This section looks for the biaxial strain in the (0001) plane that brings the strain normal to the plane of BN (P-6m2) to -0.39 % within 0.03 %. Each run is a GFN1-xTB calculation in tblite 0.8.0. Calculations are limited to this set: -1.6, -0.8, +0.8 and +1.6 %.

Our starting point is -1.6 %, with a result of 0.23 %. It helps to remember that a crystal that is stretched in a plane usually gets thinner across it. Our value is too high, so -0.8 % is the next setting on the right side, and it gives 0.06 %.

Fitting a straight line to the last two points gives about +1.32 %. The closest setting we can use is +1.6 %, with a result of -0.40 %. That falls within the tolerance, so the search is finished.